We calculate the shear modulus of 12 crystals of space group P-6m2 one by one with SevenNet-0 in SevenNet 0.13.0 until one reaches 48.97 GPa within 2.00 GPa. For each candidate, the volume per atom is already known from earlier calculations:

| candidate | volume per atom (Å³) |
|---|---|
| LaCeCu2Sn2 | 24.11 |
| ZnSiN2 | 10.31 |
| Sc2GaInO6 | 12.39 |
| Gd2GaAu2P | 21.46 |
| CoCu7 | 12.81 |
| AlGaIn2S6 | 21.56 |
| ZrHf4Al3 | 20.19 |
| Gd2GaAu2Sb | 23.35 |
| AlCu4Si | 12.52 |
| TaNb5N6 | 10.91 |
| Gd2GaAu2As | 22.08 |
| NbCo6Mo | 11.85 |

The search relies on earlier results for crystals of space group P-6m2, in which a larger volume per atom mostly comes with a lower shear modulus. The first candidate is AlGaIn2S6, and its shear modulus comes out at 19.60 GPa. To bring the value up, we take CoCu7, a crystal with a smaller volume per atom of 12.81 Å³. The result is 28.57 GPa. Too low. We therefore turn to ZnSiN2, whose volume per atom is smaller at 10.31 Å³, and obtain 49.77 GPa. This crystal meets the criterion, and the search closes.